The task is to find, among 13 crystals of space group I4/mmm, a crystal with an entropy at 298 K of 34.96 J/(K·mol of atoms), to within 0.90 J/(K·mol of atoms), calculating one candidate at a time with PBEsol in VASP 6.6.1.

The earlier calculations give us the mean nearest-neighbour distance of every candidate, as the table shows:

<table>
<tr><th>candidate</th><th>mean nearest-neighbour distance (Å)</th></tr>
<tr><td>TaAs2</td><td>2.76</td></tr>
<tr><td>HfTi3H8</td><td>1.92</td></tr>
<tr><td>Na2HgO2</td><td>2.13</td></tr>
<tr><td>K2HgO2</td><td>2.24</td></tr>
<tr><td>ZrCo2Si2</td><td>2.35</td></tr>
<tr><td>ZrFe2Si2</td><td>2.36</td></tr>
<tr><td>Sc3AlN4</td><td>2.15</td></tr>
<tr><td>Zr2TiC3</td><td>2.22</td></tr>
<tr><td>YCo2Si2</td><td>2.39</td></tr>
<tr><td>CaRu2Ge2</td><td>2.59</td></tr>
<tr><td>Rb2HgO2</td><td>2.29</td></tr>
<tr><td>ZrPd2Si2</td><td>2.47</td></tr>
<tr><td>Hf3TiH8</td><td>1.96</td></tr>
</table>

Among earlier results for crystals of space group I4/mmm, those with a larger mean nearest-neighbour distance mostly have a higher entropy at 298 K, so that is what guides the choice here. The first calculation is for YCo2Si2, and the result is 23.62 J/(K·mol of atoms). Since that is too low, CaRu2Ge2, with a larger mean nearest-neighbour distance of 2.59 Å, is next. Result: 31.47 J/(K·mol of atoms). A straight line through the last two results puts the target at a mean nearest-neighbour distance of about 2.68 Å. Among the candidates left, TaAs2 comes nearest with 2.76 Å, and it gives 35.05 J/(K·mol of atoms). That settles it: this crystal is the one we were looking for.